The question was which pressure brings the lattice parameter c of Be2PtRu (P4/mmm) to 5.588 Å, give or take 0.003 Å. I answered it with PBEsol runs in the unnamed code. The calculations can only be done at 0, 2, 4, 6 and 8 GPa, so those are the values to pick from.

I began with a run at 8 GPa. It came out at 5.559 Å. We are too low at this point. It is known that pressure usually shortens the lattice parameters. That points to 6 GPa, which gives 5.573 Å.

A straight line through the two latest results hits the target near 3.9 GPa. The nearest setting is 4 GPa, and there the result was 5.588 Å. This lies within the tolerance of the target. The search took three runs.